## The strain along [010] under uniaxial stress that gives TiPtGe2 (Pmc2_1) a chosen transverse strain

The search varies the strain along [010] under uniaxial stress until the transverse strain of TiPtGe2 (Pmc2_1) matches 0.671 % within 0.200 %, using PBEsol in GPAW 26.7.0. Only the settings -3, -1.5, +1.5 and +3 % are available for this search.

At +3 %, the first calculation gives -1.734 %. The value so far is too low. Since a crystal that is stretched in one direction usually shrinks across it, the search moves to +1.5 %, which gives -0.715 %. A straight line through the two latest results meets the target near -0.5 %. The closest available setting is -1.5 %, which gives 0.705 %. The value falls within the tolerance of the target, which ends the search.